r2SCAN calculations in the unnamed code are used to find the biaxial strain in the (001) plane at which In4SbPN2 (Cm) has a volume per atom of 22.009 Å³, to within 0.030 Å³. Runs are limited to -1, 0, +1 and +2 %.

Starting at 0 %, the result is 22.209 Å³. So far the result is too high. Because stretching a crystal usually gives it more volume, the search moves to -1 %. The result there is 22.008 Å³. -1 % gives 22.008 Å³, within tolerance. Search done after two runs.